## Finding the strain along [11-20] under uniaxial stress that gives GaIn3Se4 (P3m1) a prescribed band gap

The question to be answered is at which strain along [11-20] under uniaxial stress the band gap of GaIn3Se4 (P3m1) reaches 0.27 eV, within 0.01 eV. It is answered by calculations with LDA in SIESTA. The crystal structures had been relaxed with r2SCAN+D3(BJ) before these calculations were made. Only a limited set of settings is available for the calculations, namely -2.4, -1.6, -0.8 and 0 %.

At 0 %, the calculation yields 0.22 eV. The first run is made at an extreme setting and yields a value that is too low. The remaining settings all lie on one side of it, so -1.6 % is chosen next. The result is 0.32 eV. From a linear estimate based on the last two results, the target should be reached near -0.80 %. The run is therefore made at -0.8 %, the closest setting available, and 0.27 eV is obtained. This is within the tolerance, and the search is ended.

In the table that follows, the runs are reproduced in the sequence in which they were carried out.

```
strain (%)	band gap (eV)
0	0.22
-1.6	0.32
-0.8	0.27
```